**Finding the biaxial strain in its plane that gives WMoS4 (single layer) a target maximum zone-centre phonon frequency without LO shift**

At which biaxial strain in its plane does the maximum zone-centre phonon frequency without LO shift of WMoS4 (single layer) reach 460 cm⁻¹, within 2 cm⁻¹? Answered by PBEsol calculations in VASP. Choice of setting is restricted to 0, +1.5, +3 and +6 %.

Beginning at +6 %: 427 cm⁻¹. Too low at the first run, which used the outermost setting. The next run therefore uses +1.5 % and gives 453 cm⁻¹.

A straight line through the last two results points to about +0.3 %. 0 % is the nearest setting and gives 460 cm⁻¹. This lies within tolerance. No further runs are needed.